**Search among crystals of space group I4/mmm for a target Fermi velocity**

The aim of this search is a Fermi velocity of 15.5 ×10⁵ m/s within 0.5 ×10⁵ m/s among 8 crystals of space group I4/mmm. The Fermi velocity of each candidate was calculated individually with WC in Quantum ESPRESSO.

For all candidates, the mean atomic mass is known beforehand. The values are listed below.

\begin{tabular}{lr}
\hline
candidate & mean atomic mass (u) \\
\hline
Ti2Zn & 54 \\
NbGa3 & 76 \\
NbGe3 & 78 \\
In & 115 \\
Sn & 119 \\
NbPd3 & 103 \\
Zr2Zn & 83 \\
Hf2Zn & 141 \\
\hline
\end{tabular}

Among crystals of space group I4/mmm, a higher mean atomic mass has mostly gone with a higher Fermi velocity in earlier results, and I chose candidates accordingly.

Starting with NbGa3, I obtain 3.5 ×10⁵ m/s.

Since the result falls short of the target, the next candidate has a higher mean atomic mass. I took Sn (119 u) and obtained 15.4 ×10⁵ m/s.

This crystal is therefore the one I was looking for.